Which of 11 crystals of space group Pm that contain sulfur has a mean nearest-neighbour distance of 2.5443 Å, within 0.0050 Å? We calculate the mean nearest-neighbour distance for one candidate at a time with PBE+D3(BJ) in GPAW 26.7.0. Candidates and their known mean atomic mass:

```
candidate,mean atomic mass (u)
TaNbW2Se3S5,86.56
Ta2Pt2Se7S,111.41
Ga2Sb2TeSe4S,85.85
SiSnSe2S2,61.48
TiPtTe3S,109.63
Ti3WSe5S3,68.21
Ta3ReTe4S4,113.97
ZrHf3Se3S5,85.33
SiGe2SnSe4S4,61.35
W2Sn2Se7S,99.16
Re2Mo2Se3S5,80.13
```

In earlier results for crystals of space group Pm that contain sulfur, the mean atomic mass and the mean nearest-neighbour distance mostly rise together. A higher mean atomic mass points to a larger mean nearest-neighbour distance. This guides the search.

The search begins with Ti3WSe5S3, which gives 2.4593 Å. This is too low. So a crystal with a higher mean atomic mass is next: W2Sn2Se7S, with 99.16 u. It gives 2.5423 Å. This is the one that was looked for. The search stops after two runs.